Using UPET 0.3.1 with PET-OMat-S, we determine the strain along [1-100] under uniaxial stress at which the density of Zr2Ti3N5 (R-3m) comes to 6.233 g/cm³, allowing a tolerance of 0.006 g/cm³. Runs are limited to -2, -1, 0, +1 and +2 %, and no intermediate settings are available.

A first calculation is made at 0 % and gives 6.181 g/cm³. So far the value is too low. It is known that stretching a crystal usually lowers its density. The search therefore moves to -1 %, which gives 6.209 g/cm³.

A straight line through the last two runs reaches the target at about -1.9 %. The nearest available setting is -2 %, which gives 6.237 g/cm³. The deviation from the target is now within the tolerance. In all, three runs were made.

The table below gives the complete set of runs described here, in chronological order.

| strain (%) | density (g/cm³) |
|---|---|
| 0 | 6.181 |
| -1 | 6.209 |
| -2 | 6.237 |